Screening crystals that contain carbon by density

The goal here is to find, among 14 crystals that contain carbon, a crystal with a density of 4.0 g/cm³, within 0.3 g/cm³. Each candidate is calculated separately with WC in SIESTA.

For every candidate, the mean atomic mass is already known. It is given in the following table.

```
candidate   structure  mean atomic mass (u)
Si5Sn2C          Cmm2                 48.73
HfTiCN           P3m1                 63.09
SiPb2C            R3m                113.62
ZnGeSeC    I2_12_12_1                 57.25
Zr5HfC3N3          Cm                 59.39
Cr4Sn2CN        P-3m1                 58.93
Ta4GeC3         P-43m                104.06
Li2Mg2CS         P4mm                 17.76
ZrAlWC         P6_3mc                 78.51
TiTaCN         P4/mmm                 63.71
BaC2             C2/c                 53.78
TaVC2            R-3m                 63.98
SiC            P6_3mc                 20.05
Zr5C2N3         P-6m2                 52.22
```

The choice of candidate is guided by earlier results for crystals that contain carbon, in which a higher mean atomic mass mostly came with a higher density.

A first calculation for SiC gives 3.2 g/cm³. The value falls short of the target, so we go to a higher mean atomic mass. For Si5Sn2C (mean atomic mass 48.73 u), the result is 3.9 g/cm³. Since this is close enough to 4.0 g/cm³, we have found the crystal and stop here after two runs.